For NbVZnCdO7 (P1), the aim is to find the biaxial strain in the (001) plane at which the minimum direct gap becomes 2.871 eV, within 0.005 eV. This was done with PBE, using VASP 6.6.1. I should say that runs are possible at -3, -2, -1 and 0 % and at nothing in between.

Starting at 0 %, the result was 2.844 eV. The first run was at one end of the available settings, and its result came out too low. That leaves only the settings on one side, so the next run used −1 %, which gives 2.873 eV. That meets the target within the tolerance, so there was no need to go further. In all, the search used two runs.